**Selecting among sheets that contain selenium by electron affinity**

Using r2SCAN+rVV10 in the unnamed plane-wave code, we calculate the electron affinity of 11 sheets that contain selenium one by one until we find a value within 0.060 eV of 2.421 eV.

Earlier calculations give the following values of mean nearest-neighbour distance for the candidates:

<table>
<tr><th>candidate</th><th>form</th><th>mean nearest-neighbour distance (Å)</th></tr>
<tr><td>Hf4PtSe2S8</td><td>single layer</td><td>2.5122</td></tr>
<tr><td>HfSe2</td><td>4 layers</td><td>2.6690</td></tr>
<tr><td>AgBiP2Se6</td><td>2 layers</td><td>2.3277</td></tr>
<tr><td>Mo3Se2S4</td><td>single layer</td><td>2.4293</td></tr>
<tr><td>WMoSe4</td><td>single layer</td><td>2.5260</td></tr>
<tr><td>PbSeO3</td><td>3 layers</td><td>1.8376</td></tr>
<tr><td>In2SeS</td><td>2 layers</td><td>2.5542</td></tr>
<tr><td>InSe</td><td>single layer</td><td>2.6418</td></tr>
<tr><td>ZrSeS</td><td>single layer</td><td>2.6066</td></tr>
<tr><td>MoSeS</td><td>2 layers</td><td>2.4413</td></tr>
<tr><td>HfTi2Se6</td><td>single layer</td><td>2.5743</td></tr>
</table>

In earlier results for sheets that contain selenium, candidates with a larger mean nearest-neighbour distance mostly showed a larger electron affinity. That trend guides the selection here.

First up is Hf4PtSe2S8, with a calculated electron affinity of 4.994 eV. To bring the value down toward the target, we try a smaller mean nearest-neighbour distance. PbSeO3, at 1.8376 Å, gives 2.452 eV. This crystal meets the target of 2.421 eV within the tolerance, so it is the one we were looking for, found after two runs.